For SiBr4 (P2_1/c), we seek the pressure giving a density of 3.52 g/cm³, with a tolerance of 0.02 g/cm³, from rev-vdW-DF2 calculations carried out in VASP. Calculations are available only at 0, 0.5, 1 and 1.5 GPa.

The first run, at 0.5 GPa, gives 3.72 g/cm³.

It is known that pressure raises the density. As the result was too high, the search moved to 0 GPa and obtained 3.53 g/cm³.

The result meets the target of 3.52 g/cm³ within the tolerance, ending the search after two runs.